Selecting a crystal by electron affinity from among films with (11-20) faces

The aim is to find, among 10 films with (11-20) faces, one with an electron affinity of 3.6 eV within 0.1 eV. Candidates are calculated one by one using PBEsol in VASP.

Each candidate's band gap has already been calculated. The values are summarised in the table below.

| candidate | crystal structure | film | band gap (eV) |
|---|---|---|---|
| AlGaInN3(11-20) | P3m1 | 8.1 Å | 1.0 |
| ZnCdHgSe3(11-20) | P3m1 | 6.3 Å | 1.3 |
| Ga5In3Sb2N10(11-20) | – | 8 Å, Sb at the surface | 1.3 |
| KSbO3(11-20) | R-3 | 8.1 Å | 2.2 |
| ZnGeN2(11-20) | R3m | 4.8 Å | 0.6 |
| GaIn4As2P3(11-20) | R3m | 8.3 Å | 1.2 |
| MgCd3Te4(11-20) | R3m | 6.9 Å | 1.7 |
| CsLuS2(11-20) | P6_3/mmc | 7.9 Å | 2.5 |
| LaAgO2(11-20) | R-3m | 3.8 Å | 2.8 |
| Al2Ga2InSb5(11-20) | R3m | 4.4 Å | 1.1 |

Among films with (11-20) faces, a larger band gap has mostly gone with a smaller electron affinity in earlier results. The search uses this to decide which candidate to try.

First, AlGaInN3(11-20) is calculated, giving 4.4 eV.

Too high. The next choice is ZnCdHgSe3(11-20), whose band gap of 1.3 eV is larger, and it yields 4.3 eV.

The result lies above the target. We therefore move to a larger band gap and try MgCd3Te4(11-20) (1.7 eV), which gives 3.7 eV.

As this falls within the tolerance, the search ends with this crystal after three runs.